The task: among 10 crystals of space group P2, find one with a band gap of 2.6 eV, within 0.1 eV. Each candidate is calculated in turn with LDA in VASP 6.6.1. Before these calculations, the crystal structures had been relaxed with another method, PBE.

The table lists the known mean atomic mass of each candidate:

| candidate | mean atomic mass (u) |
|---|---|
| ZrHfSiGeO8 | 42 |
| WSn3O8 | 56 |
| ZrSn3O8 | 48 |
| Co4NiCu3 | 61 |
| SiGeSnO6 | 35 |
| WSiGeO6 | 42 |
| ZrHfGe2O8 | 45 |
| ZrHfSi2O8 | 38 |
| HfSiGeO6 | 42 |
| Co2NiCu3Ir2 | 94 |

We can use a trend here. Earlier results for crystals of space group P2 show that the band gap is mostly smaller where the mean atomic mass is higher. This points to the next candidate.

We start with WSn3O8. The result is 0.6 eV. This falls short. A lower mean atomic mass should help, so SiGeSnO6 is tried. Its mean atomic mass is 35 u, its result 2.6 eV. That is close enough to 2.6 eV. The search ends after two runs.